Among 13 films with (111) faces, we looked for one with a work function of 4.396 eV, allowing 0.070 eV, and evaluated the candidates one by one with LDA in VASP. The mean nearest-neighbour distance of every candidate is available from earlier calculations and is collected here.

| candidate | crystal structure | film | mean nearest-neighbour distance (Å) |
|---|---|---|---|
| Ni5Pd2(111) | – | 14 Å, Pd at the surface | 2.4151 |
| Fe2Ni5(111) | – | 14 Å, Fe at the surface | 2.4189 |
| Ni(111) | fcc | 9.9 Å | 2.4069 |
| Al9Co5Ag6(111) | – | 11 Å, Ag at the surface | 2.4817 |
| Mg9CdAg2(111) | – | 8 Å, Ag at the surface | 2.9836 |
| W(111) | bcc | 12.9 Å | 2.6010 |
| Al9Co5Sb6(111) | – | 11 Å, Sb at the surface | 2.5295 |
| AuSn2(111) | fluorite | 15.3 Å | 2.8441 |
| Ru(111) | fcc | 13.0 Å | 2.6029 |
| RhRu2(111) | – | 13 Å, Rh at the surface | 2.6155 |
| Mg3Cd(111) | Cu3Au type | 5.0 Å | 3.0590 |
| YSn3(111) | Cu3Au type | 8.0 Å | 3.1601 |
| Sn(111) | fcc | 8.2 Å | 3.1549 |

Among films with (111) faces, a larger mean nearest-neighbour distance has mostly gone with a smaller work function in earlier results, and this guides which candidate to try. The first candidate is Mg9CdAg2(111), whose work function comes out as 3.990 eV. This is too low, so we turned to a crystal with a smaller mean nearest-neighbour distance: AuSn2(111), whose mean nearest-neighbour distance is 2.8441 Å, gives 4.330 eV. The target, 4.396 eV, is thus matched within the tolerance, and the search ends with this crystal after two runs.